### Identification of a crystal with a target formation energy among crystals of space group C222

The question to be answered is which of 13 crystals of space group C222 has a formation energy of -1.300 eV/atom, within 0.100 eV/atom. The formation energy is calculated for one candidate at a time with r2SCAN in the unnamed code.

For all candidates, the mean atomic mass is known in advance. The values are as follows.

| candidate | mean atomic mass (u) |
|---|---|
| Ge2CO6 | 28 |
| AlIn3Au2Sb6 | 125 |
| ZrTi3Si4Ge4 | 53 |
| Nb2VSi6 | 45 |
| WMo2Sn6 | 121 |
| Zr3TiO8 | 37 |
| Zr2TaGe6 | 89 |
| NbMo2Si6 | 50 |
| In6SbAsP4 | 84 |
| ZnPtSn8 | 121 |
| CuAuSn8 | 121 |
| ZrHfSi2O8 | 38 |
| Cr2MoGe6 | 71 |

Earlier results for crystals of space group C222 show that those with a higher mean atomic mass mostly have a higher formation energy. This is used to guide the choice of the next candidate.

1. NbMo2Si6 is calculated first. The result is -0.461 eV/atom.
2. As the result is too high, Ge2CO6 is taken next, its mean atomic mass of 28 u being lower. The calculation gives -1.349 eV/atom.

This crystal is therefore the one sought, and the search is ended.